Which of 15 elemental crystals reaches a Fermi velocity of 2.8 ×10⁵ m/s, within 0.2 ×10⁵ m/s? To answer this, the Fermi velocity is calculated with r2SCAN+rVV10 in the unnamed plane-wave code, one candidate after another. Earlier calculations have already provided the volume per atom for every candidate, and these values are collected below.

| candidate | structure | volume per atom (Å³) |
|---|---|---|
| Rh | fcc | 13.6 |
| Pd | P6_3/mmc | 14.7 |
| Ti | bcc | 17.7 |
| Pd | R-3m | 14.8 |
| Ru | fcc | 13.4 |
| Rh | bcc | 14.2 |
| Mo | bcc | 15.5 |
| Pd | fcc | 14.7 |
| Fe | bcc | 11.6 |
| Co | bcc | 10.9 |
| Co | fcc | 10.7 |
| Rh | P6_3/mmc | 13.6 |
| Y | hcp | 33.1 |
| Pt | hcp | 15.2 |
| Cu | R-3m | 11.3 |

Earlier results for elemental crystals show that those with a larger volume per atom mostly have a lower Fermi velocity, and this trend guides the choice of candidates.

Starting with Rh (bcc), the calculation gives a Fermi velocity of 4.6 ×10⁵ m/s.

Because the value exceeds the target, Ti is tried next, since its volume per atom of 17.7 Å³ is larger. It returns 3.5 ×10⁵ m/s.

The result lies above the target, so the next candidate should have a larger volume per atom. This is Y, whose volume per atom is 33.1 Å³, and it yields 2.8 ×10⁵ m/s.

With this result, the crystal in question is identified as the one that was sought, after three runs in total.